Crystals that contain magnesium: screening by effective electron mass

This record asks which of 15 crystals that contain magnesium has an effective electron mass of 0.393 mₑ, to within 0.010 mₑ. The effective electron mass is calculated for one candidate at a time with PBE in SIESTA. The calculations use structures previously relaxed with a different method, r2SCAN.

The table below lists the minimum direct gap of each candidate, taken from earlier calculations.

```json
[
  {"candidate": "Mg3Zn3SeS5", "structure": "P3m1", "minimum direct gap (eV)": 2.092},
  {"candidate": "MgZrCdGeO6", "structure": "R3", "minimum direct gap (eV)": 3.144},
  {"candidate": "MgGeO2", "structure": "R-3m", "minimum direct gap (eV)": 1.464},
  {"candidate": "MgHfCdGeO6", "structure": "R3", "minimum direct gap (eV)": 3.075},
  {"candidate": "MgGeN2", "structure": "R-3m", "minimum direct gap (eV)": 2.866},
  {"candidate": "Mg2ScNbO6", "structure": "P4/mmm", "minimum direct gap (eV)": 1.742},
  {"candidate": "MgZnO2", "structure": "Pmmn", "minimum direct gap (eV)": 2.361},
  {"candidate": "MgCdSiGeO6", "structure": "R3", "minimum direct gap (eV)": 2.692},
  {"candidate": "Mg2TiGeO6", "structure": "R3", "minimum direct gap (eV)": 3.301},
  {"candidate": "Mg3Zn2Cd3O8", "structure": "Pmm2", "minimum direct gap (eV)": 1.135},
  {"candidate": "Mg2GeSnO6", "structure": "R3", "minimum direct gap (eV)": 2.673},
  {"candidate": "Mg5ZnTe6", "structure": "P31m", "minimum direct gap (eV)": 2.306},
  {"candidate": "MgZnSi2O6", "structure": "C2/c", "minimum direct gap (eV)": 4.524},
  {"candidate": "Mg4ZnCdO6", "structure": "Pm", "minimum direct gap (eV)": 2.521},
  {"candidate": "MgCdGeSnO6", "structure": "R3", "minimum direct gap (eV)": 1.633}
]
```

Earlier work on crystals that contain magnesium suggests that their minimum direct gaps and effective electron masses mostly rise together, a larger minimum direct gap going with a larger effective electron mass. That guided the selection here.

The search begins with Mg3Zn3SeS5, whose effective electron mass comes out at 0.202 mₑ.

To bring the value up, a candidate with a larger minimum direct gap is needed. Mg2GeSnO6, whose minimum direct gap is 2.673 eV, gives 0.281 mₑ.

Draw a straight line through the last two results. It reaches the target near a minimum direct gap of 3.497 eV. The closest remaining candidate is Mg2TiGeO6 (3.301 eV), and it gives 1.380 mₑ.

Taking the last two results as points on a straight line places the target at a minimum direct gap near 2.737 eV. With 2.692 eV, MgCdSiGeO6 is the nearest remaining candidate. It gives 0.306 mₑ.

On a linear estimate the target corresponds to a minimum direct gap of about 2.741 eV. Among those left, MgGeN2 lies closest with 2.866 eV. Its result is 0.393 mₑ.

This crystal meets the target within the tolerance, and the search finished after five runs.